Calculations at the PET-OMat-S level in UPET 0.3.1 are used here to find at which biaxial strain in the (0001) plane the strain normal to the plane of MgZnO2 (R-3m) equals 0.415 %, within 0.080 %. The available settings are -1.5, -0.75, +0.75 and +1.5 %, and runs at settings in between are not possible.

The first run, at +0.75 %, gives -0.419 %.

The value so far is too low. Because a crystal that is stretched in a plane usually gets thinner across it, the next run uses -0.75 %, which gives 0.414 %.

Here the result falls within the tolerance around the target 0.415 %, and the search ends.